## Finding the biaxial strain in the (001) plane that sets the band gap of MgSiP2 (I-42d)

Target: a band gap of 1.01 eV for MgSiP2 (I-42d), within 0.02 eV. Setting: biaxial strain in the (001) plane. Method: LDA in GPAW. Before these calculations, all structures had been relaxed with PBE. Calculations are available only at -1.5, 0, +1.5 and +3 %.

A first run at 0 % yields 1.24 eV. The result is too high. To find the direction, we run at +3 % and obtain 1.02 eV. The tolerance is met, and the search ends here.